We seek the biaxial strain in the (0001) plane at which ZnS (wurtzite) has a strain normal to the plane of 1.227 %, to within 0.100 %, and we use PBE in VASP 6.6.1 to find it. Our calculations admit no settings other than -2, -1, +1 and +2 %.

We begin at +2 % and obtain -1.116 %. So far the value is too low. Given that a crystal that is stretched in a plane usually gets thinner across it, the search turns to +1 %, where the calculation yields -0.568 %. A linear estimate from the last two runs places the target near -2.3 %. We run at -2 %, the closest available setting, and obtain 1.175 %. This lies within the tolerance, and the search ends after three runs.